## Search among crystals that contain niobium for a specified density

We sought, among 13 crystals that contain niobium, a crystal with a density of 6.16 g/cm³, within 0.30 g/cm³. The density was calculated for one candidate at a time with PBE in SIESTA. Known values of mean atomic mass for the candidates are collected in the table below.

\begin{tabular}{lrr}
\hline
candidate & structure & mean atomic mass (u) \\
\hline
TiNbAl3Co & Amm2 & 47 \\
NbNiPt & Imm2 & 116 \\
Sr2LaNbO6 & P4/mmm & 50 \\
Ta5NbN6 & Cm & 90 \\
Ba2ScNbSe6 & Fm-3m & 89 \\
NbNiWSi6 & I4mm & 56 \\
NbAlO4 & I4\_1/a & 31 \\
Na3NbS4 & I-43m & 36 \\
Ta2NbWO8 & P-1 & 64 \\
YNbO4 & P2\_1/c & 41 \\
TaNbCN & R3m & 75 \\
TaNbO5 & Pm & 51 \\
TaNbO5 & P2\_1/m & 51 \\
\hline
\end{tabular}

For crystals that contain niobium, earlier calculations indicate that the density is mostly higher where the mean atomic mass is higher. This relation informed the order in which candidates were examined. The first calculation, for NbNiPt, yields a density of 13.03 g/cm³. Being above the target, this result points to a lower mean atomic mass. Ta2NbWO8, with 64 u, was therefore calculated next and gives 8.98 g/cm³. The value lies above the target. The next candidate, YNbO4, has a lower mean atomic mass of 41 u and yields 5.08 g/cm³. A linear estimate from the two most recent results places the target near a mean atomic mass of 47 u. The nearest remaining candidate is TiNbAl3Co, with 47 u, which yields 5.13 g/cm³. The value lies below the target. The next candidate, NbNiWSi6, has a higher mean atomic mass of 56 u and yields 6.79 g/cm³. This is too high, so a crystal with a lower mean atomic mass was chosen next: TaNbO5 (Pm), with a mean atomic mass of 51 u. It gives 5.94 g/cm³. This crystal meets the requirement, and no further candidates were examined.